The question addressed here is which of 8 films that contain tin reaches an ionisation energy of 5.972 eV, allowing a deviation of 0.080 eV. Candidates were calculated singly with PBEsol in GPAW. Values of the mean nearest-neighbour distance from earlier calculations are available for all candidates and are shown in the table.

```
candidate,crystal structure,film,mean nearest-neighbour distance (Å)
Cs2SnBr6(111),Fm-3m,6.2 Å,2.857
Na2ZnSnO4(010),C2/m,6.3 Å,2.076
SnSiO4(100),I-4,5.3 Å,1.712
Cd2SnO4(010),Pbam,14.9 Å,2.106
HfSnO4(010),–,"10 Å, O at the surface",2.022
LiZnSnAs2(11-20),–,"8 Å, Zn at the surface",2.527
TlSn2SbO6(010),Amm2,8.6 Å,2.044
CuAgSnSe3(010),Cm,6.2 Å,2.431
```

Earlier results for films that contain tin show that those with a larger mean nearest-neighbour distance mostly have a lower ionisation energy. This tendency guides the choice of the next candidate. Starting with HfSnO4(010), the result is 7.001 eV. To lower the result, a candidate with a larger mean nearest-neighbour distance is needed. CuAgSnSe3(010), at 2.431 Å, gives 5.061 eV. Linear estimate from the last two results: a mean nearest-neighbour distance of about 2.239 Å. The closest remaining candidate is Cd2SnO4(010), at 2.106 Å. It gives 5.937 eV. Cd2SnO4(010) meets the target with 5.937 eV.